The aim is to find the share of Se replaced by Te at which Zn2Cd3Se2S3 (Cm) has a lattice parameter b of 7.081 Å, within 0.010 Å. Method: Stillinger-Weber in LAMMPS. The search is limited to 0, 25, 50, 75 and 100 %, as runs at other settings are not possible.

The first run, at 75 %, gives 7.188 Å. That is too high, and one run does not show which way to go. A second run at 50 % gives 7.147 Å. A linear estimate from the last two runs puts the target near 10 %. The closest setting, 0 %, gives 7.060 Å. The target sits between the runs at 0 % and 50 %, so the next run is at 25 %, with 7.108 Å. No available setting reaches 7.081 Å within the tolerance. The results for 0 % and 25 %, which are neighbours, enclose it. Of these, 0 % is closer, giving 7.060 Å. Drawing a straight line between them, the target is met near 11 %.